Determination of the biaxial strain in the (010) plane that gives TiSnPb2O6 (Pmm2) a prescribed band gap

For TiSnPb2O6 (Pmm2), the biaxial strain in the (010) plane is sought at which the band gap equals 1.85 eV, within 0.01 eV. Calculations with PBE, carried out in VASP 6.6.1, provide the answer. Only the settings 0, +0.5, +1 and +1.5 % are accessible to calculation.

The search begins at 0 %, where the value obtained is 1.89 eV. A value that is too high at the extreme setting used first confines the search to one side. Accordingly, the next run is made at +1 % and gives 1.81 eV.

A straight line through the last two runs reaches the target at about +0.50 %. The nearest available setting is +0.5 %, which gives 1.85 eV. This result agrees with the target of 1.85 eV within the tolerance, and the search ends after three runs.